Calculations with PBE in SIESTA 5.4.2 were used to find the pressure that brings the mean nearest-neighbour distance of YNi2B2C (I4/mmm) to 1.8302 Å within 0.0020 Å. The computed settings are restricted to 0, 5, 10 and 15 GPa.

A first run was made at 0 GPa. It gives 1.8678 Å.
The result is too high. The side of the next step is fixed by the fact that pressure usually brings the atoms closer together, and the run at 10 GPa gave 1.8412 Å.
From a straight line through the previous two runs, the target is expected at about 14.1 GPa. The next run was therefore made at 15 GPa and gives 1.8291 Å.
With this result inside the tolerance, the search is complete. It required three runs.